**Screening crystals that contain yttrium for a specified Debye temperature**

One candidate at a time, the Debye temperature of 11 crystals that contain yttrium is calculated with PET-MAD-S 1.6 in UPET until one comes to 253 K, within 20 K. The table lists the mean nearest-neighbour distance of every candidate, taken from earlier calculations.

| candidate | structure | mean nearest-neighbour distance (Å) |
|---|---|---|
| Y4Zn2CuIr | R-3m | 2.9870 |
| Y3ScIn4B4N12 | P3m1 | 1.8786 |
| Cs2LaYZn2Te6 | C2/m | 2.9462 |
| YScIn2N4 | P3m1 | 2.1501 |
| Y2Sc3N5 | I4/mmm | 2.2597 |
| Y2AlIn5 | I4/mmm | 3.2055 |
| Y3PbC | Pm-3m | 2.6597 |
| Y5Si3Ge | P6_3/mcm | 2.9370 |
| Y2In5N7 | R-3m | 2.3513 |
| YPb2 | P6/mmm | 3.2289 |
| YSc4AlN6 | P2/m | 2.2065 |

Among crystals that contain yttrium, a larger mean nearest-neighbour distance mostly goes with a lower Debye temperature, according to earlier results. The search uses this. The first candidate is Y2Sc3N5, with a calculated Debye temperature of 741 K. To bring the value down, YPb2 is taken next, with a larger mean nearest-neighbour distance of 3.2289 Å. It gives 109 K. Linear estimate: mean nearest-neighbour distance about 3.0081 Å. Nearest remaining candidate: Y4Zn2CuIr, at 2.9870 Å. Result: 265 K. With 265 K, Y4Zn2CuIr meets the target after three runs.